# Which strain along [001] under uniaxial stress puts the volume per atom of Sc2MnS4 (spinel) where I want it

Question for this entry: at which strain along [001] under uniaxial stress does the volume per atom of Sc2MnS4 (spinel) come to 21.256 Å³ (within 0.009 Å³)? I answer it with PBE runs in Quantum ESPRESSO. My runs have to be done at one of -1.6, -0.8, 0, +0.8 and +1.6 %.

I started at +1.6 % and got 21.371 Å³. The current value is too high, and stretching a crystal usually gives it more volume. That points me to 0 %, which came out at 21.281 Å³. A straight line through the last two runs reaches the target at about -0.44 %. The nearest setting available is -0.8 %, which gives 21.257 Å³. Close enough to 21.256 Å³. Search done.

The table below collects the runs from this entry in the order I ran them.

| strain (%) | volume per atom (Å³) |
|---|---|
| 1.6 | 21.371 |
| 0 | 21.281 |
| -0.8 | 21.257 |